The search seeks, among 14 films with (11-20) faces, one with a surface energy of 0.187 J/m² to within 0.040 J/m², calculating each candidate in turn with MACE-MPA-0 in MACE.

Earlier calculations give the following mean nearest-neighbour distances for the candidates.

| candidate | crystal structure | film | mean nearest-neighbour distance (Å) |
|---|---|---|---|
| Ca2IN(11-20) | R-3m | 7.5 Å | 2.53 |
| AlAg(11-20) | WC type | 8.9 Å | 2.72 |
| Al3In2As5(11-20) | R3m | 8.3 Å | 2.51 |
| MgZn3Se2S2(11-20) | P3m1 | 7.8 Å | 2.37 |
| MgZnCdO3(11-20) | P3m1 | 8.4 Å | 1.99 |
| TlBiSe2(11-20) | R-3m | 10.8 Å | 2.96 |
| GaInSbAs(11-20) | P3m1 | 4.4 Å | 2.54 |
| CsRbI2(11-20) | R-3m | 8.1 Å | 3.74 |
| Cr2WP3(11-20) | P-6m2 | 6.2 Å | 2.30 |
| NiAs(11-20) | NiAs type | 7.3 Å | 2.37 |
| Ni2SbAs(11-20) | P-6m2 | 7.5 Å | 2.43 |
| ScTaPd2Sn2(11-20) | R3m | 4.5 Å | 2.63 |
| In2O3(11-20) | R-3c | 11.0 Å | 2.13 |
| AlIn2SbAs2(11-20) | P3m1 | 6.6 Å | 2.58 |

The choice is guided by earlier results for films with (11-20) faces, in which the surface energy is mostly lower where the mean nearest-neighbour distance is larger.

The first candidate, AlAg(11-20), gives a surface energy of 0.818 J/m². The value is too high. TlBiSe2(11-20) is calculated next, because its mean nearest-neighbour distance of 2.96 Å is larger. The result is 0.331 J/m². Too high, so the search turns to a larger mean nearest-neighbour distance, choosing CsRbI2(11-20) (3.74 Å), which gives 0.203 J/m². This crystal meets the criterion, and the search concludes after three runs.